The target is a mean nearest-neighbour distance of 1.53 Å for C (diamond), within 0.04 Å. The corresponding share of C replaced by Si is located by a sequence of Tersoff calculations in LAMMPS 22 Jul 2025. The set of settings at which runs are possible is limited to 0, 37.5, 62.5, 87.5 and 100 %.

The search begins at 37.5 %, where the value is 1.75 Å. This is too high, and a single run does not show in which direction to move. A second run is therefore made at 87.5 %, giving 2.08 Å. From a linear estimate based on the last two runs, the target lies at about 4 %. The next run is therefore made at 0 %, the nearest available setting, and gives 1.54 Å. This value meets the target of 1.53 Å within the tolerance, and no further run is needed.